Search among crystals that contain niobium for a given band gap

The question is which of 16 crystals that contain niobium has a band gap of 3.93 eV, within 0.20 eV. The band gap is calculated with HSE06 in VASP 6.6.1, one candidate after the other.

For each candidate, the formation energy is known from earlier calculations. The table shows these values.

```json
[
  {"candidate": "MgNbVO6", "structure": "Cm", "formation energy (eV/atom)": -2.68},
  {"candidate": "Nb2Co2SiGe", "structure": "P-4m2", "formation energy (eV/atom)": -0.50},
  {"candidate": "NbAlO4", "structure": "P2_12_12", "formation energy (eV/atom)": -2.91},
  {"candidate": "NbCo2Ru", "structure": "P4/mmm", "formation energy (eV/atom)": 0.13},
  {"candidate": "NbInO4", "structure": "P2/c", "formation energy (eV/atom)": -2.39},
  {"candidate": "Nb4Co4SiGe3", "structure": "P-43m", "formation energy (eV/atom)": -0.48},
  {"candidate": "KNaTaNbO6", "structure": "Pmmm", "formation energy (eV/atom)": -2.69},
  {"candidate": "BaSrScNbO6", "structure": "R3", "formation energy (eV/atom)": -3.29},
  {"candidate": "Sr2NbAlO6", "structure": "Fm-3m", "formation energy (eV/atom)": -3.15},
  {"candidate": "Ca2NbAlO6", "structure": "Fm-3m", "formation energy (eV/atom)": -3.11},
  {"candidate": "Nb6AlIn", "structure": "Pm-3", "formation energy (eV/atom)": -0.15},
  {"candidate": "NbAl3", "structure": "I4/mmm", "formation energy (eV/atom)": -0.53},
  {"candidate": "NbBiO4", "structure": "I4_1/a", "formation energy (eV/atom)": -2.18},
  {"candidate": "LiNbN2", "structure": "R-3m", "formation energy (eV/atom)": -0.86},
  {"candidate": "NbRuAs", "structure": "half-Heusler", "formation energy (eV/atom)": -0.74},
  {"candidate": "NbRuSb", "structure": "half-Heusler", "formation energy (eV/atom)": -0.67}
]
```

In earlier results for crystals that contain niobium, the formation energy and the band gap mostly move in opposite directions. A higher formation energy points to a smaller band gap. This guides the search.

We start with NbRuAs. It gives 1.05 eV.

This is too low. So a crystal with a lower formation energy is next: KNaTaNbO6, with -2.69 eV/atom. It gives 3.22 eV.

The result is below the target. Next is Sr2NbAlO6, whose formation energy is lower, at -3.15 eV/atom. It gives 4.61 eV.

Linear estimate: a formation energy of about -2.92 eV/atom. Nearest remaining candidate: NbAlO4 (-2.91 eV/atom). Result: 3.87 eV.

This crystal meets the target of 3.93 eV. The search ends here.